The aim is a formation energy of -1.707 eV/atom, within 0.100 eV/atom, among 12 crystals of space group P4/mmm. Each candidate gets its own SevenNet-0 calculation in SevenNet. Earlier calculations already give the mean nearest-neighbour distance of every candidate, listed below.

\begin{tabular}{lr}
\hline
candidate & mean nearest-neighbour distance (Å) \\
\hline
Ta2Ru9W & 2.71 \\
Fe5Ni2Pt3 & 2.59 \\
KHf2AlO6 & 2.18 \\
BaZr2SnO6 & 2.28 \\
Ge2SnS3 & 2.66 \\
ScFe2CuS4 & 2.36 \\
Sr2RuPbO6 & 2.20 \\
BaTi2SnO6 & 2.15 \\
In2TeSe & 3.06 \\
AlNi6Cu & 2.50 \\
GaNiPt6 & 2.74 \\
Sr2GaAuO4 & 2.25 \\
\hline
\end{tabular}

Earlier results for crystals of space group P4/mmm show that those with a larger mean nearest-neighbour distance mostly have a higher formation energy. This guides the choice among the candidates.

1. The search starts with GaNiPt6, whose formation energy comes out at -0.246 eV/atom.
2. Above target, so the next pick is ScFe2CuS4, whose mean nearest-neighbour distance, 2.36 Å, is smaller. Result: -0.487 eV/atom.
3. Too high. Next is BaTi2SnO6, which has a smaller mean nearest-neighbour distance (2.15 Å), giving -2.679 eV/atom.
4. The two most recent results, joined by a straight line, point to a mean nearest-neighbour distance of roughly 2.24 Å. Sr2GaAuO4, with 2.25 Å, is the nearest remaining candidate, and its calculation gave -1.732 eV/atom.

That meets the target: Sr2GaAuO4 comes out at -1.732 eV/atom. Total: four runs.